Candidates are 9 crystals that contain lutetium. Want band gap at 2.141 eV, within 0.200 eV. PBEsol in SIESTA, one at a time. The table lists the volume per atom for each candidate. These values come from earlier calculations.

| candidate | structure | volume per atom (Å³) |
|---|---|---|
| LaLuAl2O6 | Imm2 | 10.467 |
| LuGaO3 | R3c | 11.292 |
| LuAgO2 | R-3m | 15.514 |
| LuIn3 | Cu3Au type | 23.202 |
| Lu2O3 | R-3c | 13.410 |
| LuYAu6 | R-3m | 19.055 |
| Lu2Pd2Si | P4/mbm | 18.941 |
| LuScO3 | P2_1/m | 11.942 |
| Lu2Si2O7 | C2/m | 12.488 |

We pick using a trend seen before in crystals that contain lutetium. Those with a larger volume per atom mostly have a smaller band gap. The trend is not assumed beyond crystals that contain lutetium.

1. First calculation, LuIn3: 0.000 eV.
2. Too low a result points to a smaller volume per atom, and Lu2Pd2Si, at 18.941 Å³, is calculated next, yielding 0.000 eV.
3. This is below the target, so a crystal with a smaller volume per atom is next: Lu2O3, with 13.410 Å³. It gives 3.936 eV.
4. From the last two results, a straight line points to a volume per atom of about 15.932 Å³. Ran LuAgO2 (15.514 Å³): 2.044 eV.

So this crystal meets the target of 2.141 eV. Search finished after four runs.